This section determines the biaxial strain in the (001) plane at which TiCoCu2 (P4mm) attains a mean nearest-neighbour distance of 2.4554 Å, within 0.0010 Å, using PBEsol calculations carried out in Quantum ESPRESSO. Calculations are available at 0, +0.5, +1 and +1.5 % and at no other settings.

The search opens with a run at 0 %, which gives 2.4478 Å. The value so far is too low. Since stretching a crystal usually moves its atoms apart, the next setting is +0.5 %, which gives 2.4548 Å. That is close enough to the target of 2.4554 Å, so no further run is needed.